To find a crystal among 9 crystals of space group P4/mmm with a formation energy of -1.3704 eV/atom, within 0.0900 eV/atom, the candidates were calculated one by one with PBE, using VASP 6.6.1.

For all candidates, the mean atomic mass had already been established. It is listed below.

| candidate | mean atomic mass (u) |
|---|---|
| Ba2VAlO6 | 44.9 |
| GePb3Se4 | 126.3 |
| Ba2Sr2TeSe3 | 101.8 |
| Ca2TiMnO6 | 27.9 |
| Nd4Mn2Ga16Co | 80.9 |
| Mg2NiAu | 76.1 |
| BaGa3In4 | 100.7 |
| Ba2VFeO6 | 47.7 |
| CoPtSi4 | 61.1 |

Previous results for crystals of space group P4/mmm indicated that the mean atomic mass and the formation energy mostly rose together, with a higher mean atomic mass usually meaning a higher formation energy. This informed the selection.

The search began with CoPtSi4, which gave -0.4645 eV/atom. This was too high, so a crystal with a lower mean atomic mass was tried next: Ba2VAlO6, with a mean atomic mass of 44.9 u. It gave -2.6805 eV/atom. A straight line through the last two results placed the target at a mean atomic mass of about 54.5 u. Of the remaining candidates, Ba2VFeO6 came nearest, with 47.7 u, and gave -2.3169 eV/atom. The search ended without a match. Based on the results and the rule that guided the search, the wanted crystal should have had a mean atomic mass between 47.7 u and 61.1 u, but none of the untried candidates fell in that range. The closest result was that of CoPtSi4, at -0.4645 eV/atom.